The task was to find which of 10 films that contain silicon has a work function of 4.1 eV, within 0.1 eV. The work function was calculated for one candidate at a time with r2SCAN in VASP. The table below records the mean nearest-neighbour distance of each candidate, as obtained in earlier calculations.

| candidate | crystal structure | film | mean nearest-neighbour distance (Å) |
|---|---|---|---|
| HfPtSi2(010) | Pmn2_1 | 5.7 Å | 2.459 |
| TiTaSi2(11-20) | R-3m | 5.4 Å | 2.493 |
| CoNiSi4(11-20) | R-3m | 3.8 Å | 2.275 |
| HfSi(100) | Pnma | 3.4 Å | 2.525 |
| SiGe2C(11-20) | P3m1 | 5.3 Å | 2.052 |
| HfTa2Si6(001) | C222 | 6.6 Å | 2.566 |
| NbSi2(0001) | P6_222 | 10.9 Å | 2.576 |
| NiSi(110) | P4/mmm | 9.2 Å | 2.406 |
| Ni2PtSi4(11-20) | R-3m | 7.3 Å | 2.297 |
| NiPdSi2(010) | Pmn2_1 | 5.4 Å | 2.326 |

The choice was guided by earlier results for films that contain silicon, among which a larger mean nearest-neighbour distance mostly went with a smaller work function.

The first candidate was NiPdSi2(010), with a work function of 5.0 eV. The value was above the target. HfTa2Si6(001) followed, with a larger mean nearest-neighbour distance of 2.566 Å, and yielded 4.1 eV. This crystal matched the requirement, and the search ended after two runs.